Screening crystals that contain vanadium by volume per atom

Among 11 crystals that contain vanadium, the task is to find one with a volume per atom of 20.0 Å³, within 0.3 Å³. Candidates were run with PBE in the unnamed plane-wave code, one by one. We already know the mean atomic mass for all candidates, as shown below.

<table>
<tr><th>candidate</th><th>mean atomic mass (u)</th></tr>
<tr><td>V2MnCdO7 (C2)</td><td>34.7</td></tr>
<tr><td>V2Si3C5 (P3m1)</td><td>24.6</td></tr>
<tr><td>VWS4 (Cmmm)</td><td>60.5</td></tr>
<tr><td>Ti3VO8 (P2/m)</td><td>26.9</td></tr>
<tr><td>ScNb2VB4 (P1)</td><td>40.6</td></tr>
<tr><td>SrCaVO4 (I4mm)</td><td>34.7</td></tr>
<tr><td>GdV2BiO8 (I-4m2)</td><td>49.7</td></tr>
<tr><td>V2MnCoP2 (R3m)</td><td>46.3</td></tr>
<tr><td>VPb2SbO6 (Amm2)</td><td>68.3</td></tr>
<tr><td>LiLaVO4 (P4/nmm)</td><td>37.3</td></tr>
<tr><td>VCrCd2Pt2 (R3m)</td><td>119.7</td></tr>
</table>

The choice is guided by earlier results for crystals that contain vanadium. In these, crystals with a higher mean atomic mass mostly also have a larger volume per atom.

First in line is V2Si3C5. Its volume per atom is 10.9 Å³. Too low, so we looked for a higher mean atomic mass. The choice is VCrCd2Pt2, whose mean atomic mass is 119.7 u, and the result is 20.2 Å³. The search is finished: this is the crystal that was sought, found after two runs.